Finding a crystal with a chosen maximum atomic spin moment among films with (10-10) faces

Which of 15 films with (10-10) faces has a maximum atomic spin moment of 1.6 μB, within 0.1 μB? The maximum atomic spin moment is calculated with PBE in GPAW, one candidate at a time.

For each candidate, the density of states near the Fermi level is available from earlier calculations, as listed here.

```
candidate           crystal structure                     film  DOS within 0.2 eV of the Fermi level (states/eV per atom)
Ti9Ta2(10-10)                       –  14 Å, Ta at the surface                                                        1.2
Al2Co(10-10)                    P-3m1                    4.8 Å                                                        0.8
TiCrS2(10-10)                   P-3m1                   11.7 Å                                                        0.6
MnBi(10-10)                 NiAs type                   11.2 Å                                                        0.5
TiCrSe2(10-10)                  P-3m1                    9.5 Å                                                        0.6
ZnCo(10-10)                    P6/mmm                   11.3 Å                                                        0.8
CrGeTe2(10-10)                  P-3m1                   10.8 Å                                                        0.3
Mn3Bi2As(10-10)                     –  11 Å, As at the surface                                                        0.5
Mn3Zn3Te4S2(10-10)                  –   11 Å, S at the surface                                                        0.5
CoRh(10-10)                      R-3m                    3.8 Å                                                        1.6
CrSe(10-10)                 NiAs type                    9.8 Å                                                        0.4
CrTe(10-10)                 NiAs type                   14.3 Å                                                        0.5
NbMnP2(10-10)                   P-3m1                    5.7 Å                                                        0.7
CoAg(10-10)                      R-3m                    3.9 Å                                                        1.6
NbMnAs2(10-10)                  P-3m1                    9.3 Å                                                        0.7
```

For films with (10-10) faces, earlier results suggest that the maximum atomic spin moment tends to be smaller when the density of states near the Fermi level is higher. We let this guide the search.

We start with Mn3Bi2As(10-10). The calculation gives 3.5 μB. The result is above the target. The next candidate should have a higher density of states near the Fermi level, so we take Ti9Ta2(10-10) (1.2 states/eV per atom) and obtain 0.1 μB. Too low. We therefore choose TiCrS2(10-10), whose density of states near the Fermi level is lower (0.6 states/eV per atom), and find 3.1 μB. We are above the target, so we move to Al2Co(10-10), with a higher density of states near the Fermi level of 0.8 states/eV per atom. Its result is 1.6 μB. We have found the crystal we were looking for, which ends the search.